## Matching a target density within crystals of space group P-43m

Sought is a crystal among 10 crystals of space group P-43m whose density lies within 0.100 g/cm³ of 5.911 g/cm³. Calculations use PBE+D3(BJ) in SIESTA 5.4.2, one candidate after another.

Each candidate's mean atomic mass is listed here:

```
candidate  mean atomic mass (u)
AlB3N4                     14.4
Ga4As3P                    66.8
Mg3Ag2S4                   46.3
Cd3HgTe4                  131.0
GaIn3As4                   89.2
AlB3P4                     22.9
Al3BP4                     27.0
AlGa3P4                    45.0
Mg3Ag2Se4                  67.2
CaZn3O4                    37.5
```

To choose the next candidate, use the trend seen earlier for crystals of space group P-43m: those with a higher mean atomic mass mostly have a higher density.

Candidate one, Al3BP4, has a density of 2.478 g/cm³.

Since the value is too low, the search moves to a higher mean atomic mass. The choice is GaIn3As4 (89.2 u), which gives 5.372 g/cm³.

The result lies below the target, so Cd3HgTe4, whose mean atomic mass is higher at 131.0 u, is tried. It gives 6.364 g/cm³.

Final answer: not found. The search aimed at 5.911 g/cm³ and was guided by a rule which, with the results in hand, puts the required mean atomic mass between 89.2 u and 131.0 u. Every untried candidate lies outside this range. Over the three runs, the closest result was 6.364 g/cm³, for Cd3HgTe4.